### Screening crystals of space group P4_2/mnm that contain fluorine for a target lattice parameter c

Among 10 crystals of space group P4_2/mnm that contain fluorine, the search looks for one with a lattice parameter c of 9.731 Å, within 0.040 Å. Each candidate is calculated separately with PBE+U in VASP. Each candidate's mean atomic mass is available in advance and appears in the table below.

```
candidate  mean atomic mass (u)
NiHg2F6                      64
TlNi2F6                      48
NaFe2F6                      28
Na2VF6                       23
Fe2SnF6                      38
Li2CrF6                      20
Mn2CuF6                      32
Mn2HgF6                      47
Fe2HgF6                      47
NiCu2F6                      33
```

Earlier results for crystals of space group P4_2/mnm that contain fluorine show that those with a higher mean atomic mass mostly have a larger lattice parameter c. The search uses this to choose the next candidate.

For Mn2CuF6, the first candidate, the result is 9.951 Å.

To lower the result, the search moves to a lower mean atomic mass, choosing NaFe2F6 (28 u). Its result is 9.726 Å.

The value meets the target 9.731 Å within the tolerance, so this crystal is the result of the search.